Search for a target Debye temperature among crystals of space group I4/mmm

To find which of 13 crystals of space group I4/mmm reaches a Debye temperature of 168 K to within 20 K, candidates were calculated in turn using PET-MAD-S 1.6 as implemented in UPET.

The table below lists the candidates together with their mean nearest-neighbour distance, taken from earlier calculations.

```json
[
  {"candidate": "Zr2TaC2N", "mean nearest-neighbour distance (Å)": 2.2426},
  {"candidate": "Li3AuI4", "mean nearest-neighbour distance (Å)": 2.9335},
  {"candidate": "TaNb6", "mean nearest-neighbour distance (Å)": 2.8696},
  {"candidate": "Mg4PbS5", "mean nearest-neighbour distance (Å)": 2.5743},
  {"candidate": "Nb2VCN2", "mean nearest-neighbour distance (Å)": 2.1006},
  {"candidate": "Y2Al5In", "mean nearest-neighbour distance (Å)": 3.0433},
  {"candidate": "ZrHf4N5", "mean nearest-neighbour distance (Å)": 2.2522},
  {"candidate": "Al", "mean nearest-neighbour distance (Å)": 2.8237},
  {"candidate": "YSc2InP4", "mean nearest-neighbour distance (Å)": 2.7349},
  {"candidate": "Ti2NbCN2", "mean nearest-neighbour distance (Å)": 2.1363},
  {"candidate": "Ta2S5", "mean nearest-neighbour distance (Å)": 2.3241},
  {"candidate": "BaSrBi", "mean nearest-neighbour distance (Å)": 3.4554},
  {"candidate": "ScZn4", "mean nearest-neighbour distance (Å)": 2.4843}
]
```

Earlier results for crystals of space group I4/mmm show that those with a larger mean nearest-neighbour distance mostly have a lower Debye temperature, and this trend guided the choice. A calculation for Nb2VCN2, the first candidate, yields 585 K. Since the value exceeds the target, the next candidate is Y2Al5In, whose mean nearest-neighbour distance is larger at 3.0433 Å. Its result is 419 K. The value being too high, the search turns to BaSrBi, which has a larger mean nearest-neighbour distance (3.4554 Å). Its calculated value is 170 K. Its result meets the target of 168 K within the tolerance, which identifies it as the crystal sought.